To find the biaxial strain in the (001) plane at which Ge3Sn5O8 (P4mm) has a minimum direct gap of 0.957 eV, within 0.008 eV, a series of r2SCAN calculations was run in VASP 6.6.1. The crystal structures used here had been relaxed beforehand with r2SCAN+rVV10. Runs can be performed at -0.75, 0, +0.75 and +1.5 %, and at no settings in between.

The search begins at 0 %, with a result of 0.935 eV.
The value is below the target. Since one run alone does not indicate the direction, a second calculation follows at −0.75 %, yielding 0.977 eV.
Both neighbouring settings, −0.75 % and 0 %, miss the tolerance, although the target of 0.957 eV lies between their results. The search therefore reports −0.75 % as the closest, with 0.977 eV. Interpolating linearly between the two results gives an estimate of about −0.39 %.